We searched 11 crystals that contain indium for a band gap of 0.49 eV within 0.08 eV, running r2SCAN in VASP 6.6.1 on one candidate at a time. For guidance, the mean atomic mass was already available for every candidate, as listed.

```
candidate          mean atomic mass (u)
Al5InP6 (C222)                    36.30
AlGa4InAs6 (P3m1)                 72.52
GaIn4B3N8 (P3m1)                  42.09
MnInCo2 (Heusler)                 71.91
Sc2Ga3InN6 (R3)                   41.50
In6BAs2P5 (I4mm)                  71.75
Ga2In2SbAs3 (Cm)                  89.45
AlGa3InSbAs4 (Cm)                 77.24
In4AuPd (P4/mmm)                 127.11
AlGa3InAs4P (Cm)                  68.16
GaIn5SbAs5 (Cm)                   95.02
```

Earlier results for crystals that contain indium showed that those with a higher mean atomic mass mostly had a smaller band gap, and this guided the choice.

We started with In4AuPd, which gave 0.00 eV. Too low: the next choice was GaIn5SbAs5, whose mean atomic mass was lower at 95.02 u. The result was 0.00 eV. The result was below the target, so AlGa3InSbAs4 came next, at a lower mean atomic mass of 77.24 u. It gave 0.55 eV. This crystal was the one sought, which ended the search.